Here, 10 crystals that contain tantalum are candidates. One of them should have a minimum direct gap of 3.47 eV, within 0.10 eV. The candidates are calculated one by one with r2SCAN, using the unnamed code.

Earlier calculations give the following values of formation energy for the candidates.

| candidate | structure | formation energy (eV/atom) |
|---|---|---|
| Li2TaVO6 | R-3 | -2.650 |
| K2TaSbO6 | Fm-3m | -2.343 |
| TaNbO5 | Cmmm | -2.817 |
| Ba2TaGaO6 | Fm-3m | -3.014 |
| TaCu3S4 | I-42m | -0.682 |
| Ta2NbVO10 | Pm | -2.857 |
| Ba2TaInO6 | Fm-3m | -2.980 |
| Ba2TaAlO6 | Fm-3m | -3.299 |
| SrTa2O6 | P-31m | -3.260 |
| TaNbH2O6 | R-3 | -2.098 |

The choice is guided by earlier results for crystals that contain tantalum. In these, a higher formation energy mostly went with a smaller minimum direct gap.

1. A first calculation is made for Ba2TaInO6. It gives 4.84 eV.
2. The result is too high. A higher formation energy is therefore sought. K2TaSbO6 is chosen (-2.343 eV/atom), and it gives 3.40 eV.

This is the crystal that was looked for, and the search ends.